The biaxial strain in the (001) plane at which the volume per atom of OsO2 (rutile) reaches 10.78 Å³, within 0.02 Å³, was sought by calculations at the PBEsol level with the unnamed code. Calculations can be performed only at the following settings: 0, +1, +2 and +3 %.

Initially, 0 % was used, and 10.52 Å³ was obtained.

So far the result is too low. It is known that stretching a crystal usually gives it more volume. Accordingly, +2 % is chosen as the next setting, and 10.79 Å³ is obtained.

The target of 10.78 Å³ is thus met within the tolerance, and the search is ended after two runs.